Calculations with r2SCAN in VASP are used to determine the pressure at which the minimum direct gap of AlB3N4 (Imm2) equals 3.69 eV, within 0.03 eV. The geometries were taken from an earlier relaxation carried out with r2SCAN+D3(BJ). Calculations can be carried out at the following settings only: 0, 1.5, 3, 4.5 and 6 GPa.

A first run is made at 0 GPa, and a value of 3.29 eV is obtained.
The first run was made at the extreme setting, and the value obtained is too low. Only settings on one side remain, so 3 GPa is taken next. It gives 3.57 eV.
If the last two points are joined by a straight line, the target is met at roughly 4.3 GPa. At 4.5 GPa, the nearest setting that can be used, the result is 3.71 eV.
The required value, 3.69 eV, is reproduced within the tolerance, and the search is concluded.